The question taken up next concerns ScAl2GaN4 (P3m1): which biaxial strain in the (0001) plane gives it a band gap of 3.00 eV, to within 0.02 eV? It is settled by calculations with PBEsol in VASP. Calculations are available at -1.5, -0.75, 0, +0.75 and +1.5 % and at no other settings.

A first calculation is made at -0.75 % and returns 2.82 eV. With only one value, and that one below the target, the direction of the next step is not yet known. A run at -1.5 % is therefore added, giving 2.73 eV. According to a straight line through the two most recent results, the target lies at about +0.75 %. Since the nearest setting available is +0.75 %, the next run is made there and gives 2.99 eV. That is close enough to the target of 3.00 eV, so no further run is needed.